For a set of 15 crystals of three elements, the task is to find one with a Debye temperature of 318.42 K, within 20.00 K. Candidates are calculated one by one with PET-MAD-S 1.6 in UPET 0.3.1.

The candidates and their known mean atomic masses are listed in the table.

```
candidate     structure  mean atomic mass (u)
LiInS2             P3m1                    46
ZrHfN2           P4/nmm                    74
ZrTaSi2            R-3m                    82
KTlCl2            P-3m1                    79
CaWSe4           I4_1/a                    90
SnPb3F8           Pm-3m                    74
K4CdAs2            R-3m                    60
Ga2B3N5              Cm                    24
ZrMoC2           P4/mmm                    53
Al2SbAs          P4/mmm                    63
NaAgBr2          P4/mmm                    73
AuPdPb8            C222                   196
NbAlRu             Amm2                    74
CaHgBi     half-Heusler                   150
Al2CdCu           P-3m1                    57
```

For crystals of three elements, earlier results show that a higher mean atomic mass mostly goes with a lower Debye temperature, and the choice of candidates followed this trend.

AuPdPb8 is calculated first, with a result of 103.31 K.

Since the value is too low, the next candidate is CaHgBi, with a lower mean atomic mass of 150 u. Its result is 61.09 K.

The result for CaHgBi moved away from the target, against the rule of thumb, so the mean atomic mass is not all that counts. The search continues. Since the value is too low, the next candidate is CaWSe4, with a lower mean atomic mass of 90 u. Its result is 177.60 K.

This is too low, so a crystal with a lower mean atomic mass is next: Al2SbAs, whose mean atomic mass is 63 u. It gives 316.81 K.

This crystal meets the target within the tolerance, which ended the search after four runs.